### Search over share of Ge replaced by Sn for a given density of Si7Ge3C2 (Cm)

For Si7Ge3C2 (Cm), the share of Ge replaced by Sn is varied until the density is within 0.040 g/cm³ of 4.282 g/cm³. The runs use PET-OMat-S in UPET. Only the following settings can be computed: 0, 33.3, 66.7 and 100 %.

The first run, at 0 %, gives 3.513 g/cm³. Starting from an extreme setting gave a value that is too low. That leaves settings on one side only, and the next run, with 33.3 %, gives 3.729 g/cm³. The change was in the right direction but too small. A run further on, at 66.7 %, gives 3.914 g/cm³. Since the last step fell short of the target, the next setting is 100 %. The result is 4.269 g/cm³. This run is within the tolerance. No further settings are tried.

The table below lists all runs described above in the order they were performed.

\begin{tabular}{lr}
\hline
share replaced (\%) & density (g/cm³) \\
\hline
0 & 3.513 \\
33.3 & 3.729 \\
66.7 & 3.914 \\
100 & 4.269 \\
\hline
\end{tabular}